At which biaxial strain in the (0001) plane does SiSn6O8 (P6_3mc) have a volume per atom of 17.32 Å³? Tolerance 0.03 Å³. Runs use PBEsol in VASP 6.6.1. The available settings are -2.4, -1.6, -0.8 and 0 %. Nothing in between can be run.

At -1.6 % the value is 17.52 Å³. Value too high at this point. Stretching a crystal usually gives it more volume, so we try -2.4 % next. The run gives 17.31 Å³. That is within the tolerance. We stop here. Between the runs, 17.32 Å³ is reached at about -2.362 % by interpolation.